# Which of the crystals with the cubic perovskite structure has the wanted static permittivity

The target is a static permittivity of 20.74, within 0.60. There are 11 crystals with the cubic perovskite structure to choose from. Candidates are calculated one by one, using r2SCAN in the unnamed code.

Each candidate's minimum direct gap comes from an earlier calculation. The table gathers these values.

| candidate | minimum direct gap (eV) |
|---|---|
| RbCdF3 | 5.6 |
| SrSiO3 | 4.5 |
| CsZnF3 | 5.3 |
| RbZnF3 | 6.2 |
| BaSnO3 | 2.0 |
| BaLiF3 | 7.4 |
| KMgF3 | 8.6 |
| RbMgF3 | 8.5 |
| CsMgF3 | 8.0 |
| BaZrO3 | 4.0 |
| CsCdF3 | 5.4 |

The choice is guided by earlier results. In crystals with the cubic perovskite structure, the minimum direct gap and the static permittivity mostly move in opposite directions. A larger minimum direct gap points to a lower static permittivity.

Start with CsCdF3. The calculation gives 8.05. The result is below the target. A crystal with a smaller minimum direct gap is needed. BaZrO3 has a minimum direct gap of 4.0 eV, and it gives 54.12. The last two results define a straight line. That line meets the target at a minimum direct gap near 5.0 eV. So CsZnF3 is next, at 5.3 eV. It yields 9.59. A linear estimate from the last two results gives a minimum direct gap of about 5.0 eV. SrSiO3 is nearest among those left. Its minimum direct gap is 4.5 eV, and it gives 20.53. That is close enough to 20.74. So this crystal is the answer. It took four runs.